# Selection of a crystal by volume per atom from crystals that contain tin

Which of 9 crystals that contain tin has a volume per atom of 17.39 Å³, within 0.50 Å³? We calculated the volume per atom with PBE in VASP 6.6.1, one candidate at a time.

The following table gives the known mean atomic mass of each candidate.

| candidate | mean atomic mass (u) |
|---|---|
| Zn3SnO (Pmma) | 66 |
| Sn4S (I-43m) | 101 |
| Ga2SnO2 (Immm) | 58 |
| Ge2Sn (antifluorite) | 88 |
| Ge2SnSe3 (P-3m1) | 83 |
| PtSn2Te3 (P6/mmm) | 136 |
| TiSn5 (R-3m) | 107 |
| Nb2SnSe (Amm2) | 96 |
| ZnSn (CsCl type) | 92 |

The choice of candidates was guided by earlier results for crystals that contain tin, in which a higher mean atomic mass mostly goes with a larger volume per atom. The first candidate, ZnSn, gives a volume per atom of 22.19 Å³. With the value above the target, the search moved to Zn3SnO, a crystal with a lower mean atomic mass (66 u), which gives 18.35 Å³. A straight line through the two most recent results meets the target at a mean atomic mass near 59 u. The nearest remaining candidate, Ga2SnO2 with 58 u, gives 16.45 Å³. With the target set at 17.39 Å³, the search did not yield a matching crystal. The rule applied throughout, together with the results obtained, constrains the mean atomic mass of the wanted crystal to lie between 58 u and 66 u. None of the candidates not yet examined falls in this window, and the best approximation remains Ga2SnO2, with 16.45 Å³.